# Screening crystals that contain hafnium for a specified effective hole mass

Find, among 11 crystals that contain hafnium, one with an effective hole mass of 0.690 mₑ within 0.050 mₑ. Each candidate is calculated in turn with LDA in VASP 6.6.1. All crystal structures had first been relaxed with PBEsol.

Start from band gap, known for each candidate from earlier calculations.

\begin{tabular}{lrr}
\hline
candidate & structure & band gap (eV) \\
\hline
Zr3HfO8 & Pm & 4.21 \\
HfSnPb2O6 & P4/m & 2.27 \\
Ba2Hf2S3O3 & Fmmm & 0.63 \\
ZrHfSi2O8 & Amm2 & 2.79 \\
ZrHfPb2O6 & P4mm & 2.10 \\
HfSnPb2O6 & I4mm & 2.33 \\
NaLaHf2O6 & I-42m & 3.93 \\
Sr2HfSnO6 & P4/m & 3.53 \\
HfTiPb2O6 & P4/mmm & 1.56 \\
HfSnO4 & P2\_1/m & 2.70 \\
Zr2HfSnO8 & Amm2 & 2.90 \\
\hline
\end{tabular}

Earlier results for crystals that contain hafnium show that a larger band gap mostly goes with a larger effective hole mass. This guides the choice.

Calculating Zr2HfSnO8 first yields an effective hole mass of 1.512 mₑ. Too high, so the next pick has a smaller band gap: HfTiPb2O6, 1.56 eV, giving 0.426 mₑ. A straight line through the last two results puts the target at a band gap of about 1.89 eV. Of the crystals left, ZrHfPb2O6 comes nearest (2.10 eV), and it gives 0.577 mₑ. The last two results, on a straight line, meet the target at a band gap of about 2.50 eV. Nearest among those left: HfSnPb2O6 (I4mm), 2.33 eV, giving 0.660 mₑ. Its value matches 0.690 mₑ within the tolerance, so this is the crystal looked for.